Which of 10 crystals with the cubic perovskite structure has a mean nearest-neighbour distance of 3.104 Å, within 0.040 Å? We calculate the mean nearest-neighbour distance with SevenNet-0 in SevenNet 0.13.0, one candidate after another.

The table below lists the known mean atomic mass of every candidate.

```json
[
  {"candidate": "TlPbI3", "mean atomic mass (u)": 158.5},
  {"candidate": "NdCoO3", "mean atomic mass (u)": 50.2},
  {"candidate": "ScGaO3", "mean atomic mass (u)": 32.5},
  {"candidate": "AlInO3", "mean atomic mass (u)": 38.0},
  {"candidate": "RbPbCl3", "mean atomic mass (u)": 79.8},
  {"candidate": "CsTlF3", "mean atomic mass (u)": 78.9},
  {"candidate": "CsPbCl3", "mean atomic mass (u)": 89.3},
  {"candidate": "BaBiO3", "mean atomic mass (u)": 78.9},
  {"candidate": "LaTiO3", "mean atomic mass (u)": 47.0},
  {"candidate": "CaSnO3", "mean atomic mass (u)": 41.4}
]
```

Among crystals with the cubic perovskite structure, a higher mean atomic mass mostly goes with a larger mean nearest-neighbour distance, according to earlier results. The search uses this to pick the next candidate.

For the first candidate, CsTlF3, the calculation yields 2.597 Å.

We continue with CsPbCl3, whose mean atomic mass is higher at 89.3 u, because the last result is too low. This yields 3.108 Å.

This crystal is the one the search looks for, so it ends here.